At which pressure does AlCo (CsCl type) reach a melting point of 2643 K, within 20 K? We settle this with r2SCAN calculations done in VASP 6.6.1. Melting points come from a machine-learned potential, with a correction to r2SCAN. Only the settings 0, 3, 6 and 9 GPa are available for runs.

The search begins at 0 GPa, with a result of 2387 K. The first run already used the setting at the end of the range, and its value came out too low. Only settings on one side remain, so the next run used 3 GPa, which gave 2500 K. The last two runs define a straight line that crosses the target at about 6.8 GPa. At 6 GPa, the closest setting we can use, the result is 2632 K. That meets the target of 2643 K within the tolerance, which ends the search after three runs.